Using PBE in GPAW, we will search for the biaxial strain in the (10-10) plane at which the strain normal to the plane of GaPd3BiS2 (R-3m) comes to -2.85 %, allowing a deviation of 0.30 %. Before you choose, check which settings are available. The calculations exist only for -3, -1.5, +1.5 and +3 %.

Our first try is at +1.5 %, and it gives -1.57 %. So far the value is too high. Since a crystal that is stretched in a plane usually gets thinner across it, the next setting should lie on the side this points to, so we try +3 %. It gives -3.02 %. Here the result matches the target of -2.85 % within the tolerance, and the search ends. If we interpolate between the runs, the setting for exactly -2.85 % comes out at about +2.82 %.